Tuning the lattice thermal conductivity at 300 K of GaCuO2 (R-3m) by biaxial strain in the (0001) plane

The question is: what biaxial strain in the (0001) plane brings the lattice thermal conductivity at 300 K of GaCuO2 (R-3m) to 21 W/(m K), to within 1 W/(m K)? The calculations use PBEsol in VASP. Runs can be done at -1.2, 0, +1.2 and +2.4 %, and at no other setting.

Starting at +1.2 %, the calculation gives 24 W/(m K).

This is too high. One run does not show which direction to go, so a second run is made at +2.4 %. It gives 21 W/(m K). This is within the tolerance, so the search ends.